# Search over pressure for a given change in volume per atom of IrO2 (rutile)

This search varies the pressure for IrO2 (rutile). The target change in volume per atom is -1.666 %, within 0.200 %. Each run is a calculation with PET-OMAD-S in UPET. Only the settings 3, 6, 9 and 12 GPa can be computed.

First run at 3 GPa. Result: -1.036 %. Run 1 was at an end of the available range. The value was too high. The search continues on the one remaining side. Setting 6 GPa gives -2.018 %. Settings 3 GPa and 6 GPa are neighbours. Their results bracket -1.666 %, but neither lies within the tolerance. No setting in between is available. Best result: 6 GPa, with -2.018 %. Estimate from a straight line: about 4.9 GPa.